Find one of 11 crystals that contain arsenic whose shear modulus is 35.5 GPa, within 0.8 GPa. You compute the candidates one after another using SevenNet-l3i5 in SevenNet.

Earlier calculations give the mean nearest-neighbour distance for every candidate. We collect these values in the following table.

```
candidate       structure  mean nearest-neighbour distance (Å)
Ga5InSb3As3            Cm                                 2.56
Ca2Sc2As2C          P-6m2                                 2.61
ZnHgAsBr             P3m1                                 2.59
Al2Ga2InSb2As3         Cm                                 2.55
CoAgAs2             P-3m1                                 2.47
Pb2Sb3AsO12          P312                                 2.03
AlGaIn4As4P2           P1                                 2.49
Ga2In3AsP4            R3m                                 2.47
Ga3AsP2              P3m1                                 2.40
Li2SbAsO6              R3                                 1.93
Ga3In2As5              C2                                 2.53
```

For crystals that contain arsenic, previous calculations show that mean nearest-neighbour distance and shear modulus mostly move in opposite directions. A larger mean nearest-neighbour distance thus points to a lower shear modulus, and we choose accordingly.

For Ca2Sc2As2C, the first candidate, you obtain 25.3 GPa. Too low, so you choose Ga3AsP2, whose mean nearest-neighbour distance is smaller at 2.40 Å. The calculation gives 36.0 GPa. That matches the target of 35.5 GPa, and the search ends after two runs.